**The electron affinity across films that contain boron and how to locate a target value**

Here we search 14 films that contain boron for an electron affinity of 2.31 eV within 0.10 eV. We run PBE calculations in CP2K, one candidate after the other. From earlier calculations we already know the band gap of every candidate. These values are collected in the following table.

| candidate | crystal structure | film | band gap (eV) |
|---|---|---|---|
| Al5B2N7(110) | – | 11 Å, B at the surface | 1.277 |
| LaBO3(010) | P2_1/m | 10.3 Å | 4.002 |
| BN(110) | zinc blende | 7.7 Å | 2.472 |
| AlGaB2N4(010) | – | 10 Å, Ga at the surface | 1.584 |
| BP(110) | zinc blende | 9.5 Å | 0.560 |
| In2B2P3N(11-20) | – | 7 Å, N at the surface | 0.811 |
| Al2B5N7(110) | – | 9 Å, Al at the surface | 0.191 |
| In2BN3(110) | – | 11 Å, B at the surface | 0.216 |
| Cs3Na6B3S2O7(100) | – | 9 Å, S at the surface | 1.643 |
| AlBPN(11-20) | P3m1 | 9.5 Å | 1.651 |
| B2PN(11-20) | P3m1 | 7.2 Å | 1.063 |
| Sr2MgB2O6(100) | C2/m | 8.0 Å | 3.322 |
| ScAlB2N4(010) | – | 10 Å, Sc at the surface | 1.499 |
| BAs(110) | zinc blende | 11.8 Å | 0.296 |

Among films that contain boron, a larger band gap has mostly gone with a smaller electron affinity in earlier results. This tells us where to look first.

Our first calculation is for In2B2P3N(11-20), with a result of 3.79 eV. Since we are above the target, we move to a larger band gap. The candidate is AlBPN(11-20) (1.651 eV), and it gives 3.47 eV. To bring the result down, we pick a crystal with a larger band gap, namely BN(110) at 2.472 eV. The calculation gives 4.22 eV. Here the rule of thumb fails: BN(110) takes us further from the target. The band gap alone does not decide the result, but we continue. To bring the result down, we pick a crystal with a larger band gap, namely LaBO3(010) at 4.002 eV. The calculation gives 2.33 eV. That is within the tolerance, so this crystal is the one we wanted.